### Finding the biaxial strain in the (001) plane at which Ge2TeS (Cm) reaches a target in-plane stress

Question: at which biaxial strain in the (001) plane does the in-plane stress of Ge2TeS (Cm) reach 0.825 GPa, within 0.060 GPa? Calculations with SevenNet-0 in SevenNet answer it. Runs are possible only at -2, -1, +1 and +2 %.

The first try uses +1 % and yields 0.464 GPa.

Because more stretching needs more tensile stress, a value that is too low calls for a step toward +2 %. That run yields 0.809 GPa.

The value falls within the tolerance. No further run is needed.